Calculations with PBE+D3(BJ) in VASP are used to determine the strain along [1-100] under uniaxial stress at which the density of VWMo2S8 (P-6m2) equals 5.586 g/cm³, within 0.006 g/cm³. Only a limited set of settings is available for the calculations, namely -1.6, -0.8, 0, +0.8 and +1.6 %.

First, the calculation is carried out at +1.6 %. The result is 5.473 g/cm³. The next setting is fixed by the observation that stretching a crystal usually lowers its density. As the present value is too low, the run is made at +0.8 %. It gives 5.501 g/cm³. Drawing a straight line through the two most recent results places the target at about -1.63 %. The calculation is carried out at -1.6 %, the setting closest to this, giving 5.586 g/cm³. This is within the tolerance, and the search is ended.